# Searching films with (001) faces that contain oxygen for a crystal with the wanted electron affinity

Which of 8 films with (001) faces that contain oxygen has an electron affinity of 5.1 eV, to within 0.1 eV? I answer it with r2SCAN+D3(BJ) in the unnamed plane-wave code, one candidate after another.

Here is the band gap for each candidate, as known from earlier calculations.

| candidate | crystal structure | film | band gap (eV) |
|---|---|---|---|
| Ag2CO3(001) | P2_1/m | 9.8 Å | 1.336 |
| Na2Be2O3(001) | P2_1/c | 9.8 Å | 3.751 |
| HfO2(001) | P2_1/c | 5.2 Å | 4.792 |
| LaSbO4(001) | Pbcn | 7.7 Å | 2.836 |
| CO2(001) | P4_12_12 | 4.2 Å | 5.947 |
| SiO2(001) | rutile | 4.0 Å | 2.878 |
| SnO2(001) | rutile | 9.7 Å | 1.252 |
| Ag2SeO4(001) | Fddd | 9.4 Å | 1.254 |

For films with (001) faces that contain oxygen, earlier results show the electron affinity mostly falling as the band gap rises. I use this to pick the next candidate.

For LaSbO4(001), the first candidate, the electron affinity comes out at 3.7 eV.

The result falls short, so a crystal with a smaller band gap comes next. For Ag2SeO4(001) (1.254 eV) I get 5.3 eV.

From the last two results, a straight line gives about 1.452 eV for the band gap. I take Ag2CO3(001) (1.336 eV), the nearest candidate left, and get 5.1 eV.

This meets the target 5.1 eV within the tolerance, and the search ends with this crystal.